Among 12 crystals of two elements, I looked for one with a band gap of 8.155 eV, within 0.300 eV, calculating the band gap with r2SCAN+D4 in the unnamed plane-wave code for one candidate at a time.

From earlier calculations, the volume per atom of every candidate is already known. The values are as follows.

```json
[
  {"candidate": "CaF2", "structure": "Pnnm", "volume per atom (Å³)": 15.7},
  {"candidate": "CdS", "structure": "zinc blende", "volume per atom (Å³)": 25.1},
  {"candidate": "GaSb", "structure": "wurtzite", "volume per atom (Å³)": 28.4},
  {"candidate": "CaF2", "structure": "P6_3/mmc", "volume per atom (Å³)": 11.9},
  {"candidate": "MgF2", "structure": "rutile", "volume per atom (Å³)": 10.8},
  {"candidate": "SiC", "structure": "zinc blende", "volume per atom (Å³)": 10.3},
  {"candidate": "SiC", "structure": "P6_3mc", "volume per atom (Å³)": 10.3},
  {"candidate": "CaF2", "structure": "Pnma", "volume per atom (Å³)": 12.2},
  {"candidate": "GaAs", "structure": "wurtzite", "volume per atom (Å³)": 22.5},
  {"candidate": "CaF2", "structure": "fluorite", "volume per atom (Å³)": 13.3},
  {"candidate": "ZnS", "structure": "P6_3mc", "volume per atom (Å³)": 19.4},
  {"candidate": "GaP", "structure": "wurtzite", "volume per atom (Å³)": 20.0}
]
```

Among crystals of two elements, a larger volume per atom has mostly gone together with a smaller band gap in earlier results, and this guided the search.

The first candidate was CdS, for which the band gap came out as 1.569 eV. That is too low, so I took a crystal with a smaller volume per atom next: CaF2 (Pnma), with a volume per atom of 12.2 Å³. It gave 8.777 eV. The last two results, taken on a straight line, point to a volume per atom of about 13.3 Å³. With 13.3 Å³, CaF2 (fluorite) comes nearest of the remaining candidates, and its result was 8.066 eV. This is the crystal sought. The search took three runs in total.